The task is to bring the band gap of ScAlN2 (Pna2_1) to 2.67 eV, within 0.02 eV, by changing the thickness of a film with (010) faces. Each run is an LDA calculation in SIESTA 5.4.2. We did not relax the structures again. They had been relaxed with r2SCAN before. Only a fixed set of settings can be used. These are 3.4, 6.8, 10.3 and 13.7 Å.

We start at 13.7 Å. The result is 2.71 eV.

The first run used the setting at one end of the range, and its result was too high. Only settings on one side remain. The next run uses 6.8 Å and gives 2.66 eV.

The result lies within the tolerance of the target value. We stop.